**Target transverse speed of sound among crystals of space group Pmc2_1**

SevenNet-0 calculations in SevenNet, one candidate at a time, seek a transverse speed of sound of 1.82 km/s (within 0.04 km/s) among 13 crystals of space group Pmc2_1. Values of mean nearest-neighbour distance for the candidates, taken from earlier calculations:

| candidate | mean nearest-neighbour distance (Å) |
|---|---|
| Ga2FeCo | 2.49 |
| Ni3PtGe4 | 2.40 |
| ZrWSi2 | 2.58 |
| Rh2SiGe | 2.44 |
| VCo2NiSi2 | 2.30 |
| TiRu2MoSi2 | 2.47 |
| TiNi2MoSi2 | 2.38 |
| Mg3CoSi2O8 | 1.77 |
| CoNiSiGe | 2.34 |
| TiVO4 | 1.82 |
| WSiC2 | 1.90 |
| VWSi2 | 2.45 |
| TiWSi2 | 2.53 |

The choice is guided by earlier results for crystals of space group Pmc2_1: where the mean nearest-neighbour distance is larger, the transverse speed of sound is mostly lower.

For WSiC2, the first candidate, the transverse speed of sound is 2.83 km/s.

Too high. Next is Ni3PtGe4, whose mean nearest-neighbour distance is larger at 2.40 Å, giving 1.80 km/s.

The result is within the tolerance, and this crystal is the one sought.